At which pressure does the band gap of CdSiP2 (chalcopyrite) reach 1.21 eV, within 0.01 eV? This is answered with PBEsol calculations in the unnamed code. The accessible settings are limited to -2, -1, 0, 0.9, 2.1, 4.5, 9, 15, 22.5 and 30 GPa, and no intermediate values can be run.

At 22.5 GPa, the first run gives 0.54 eV.

The result lies below the target, but one run cannot tell which way to move. At 2.1 GPa, the second run gives 1.18 eV.

A straight line through the last two runs reaches the target at about 1.14 GPa. The nearest available setting is 0.9 GPa, which gives 1.21 eV.

This is within the tolerance of the target, and the search ends.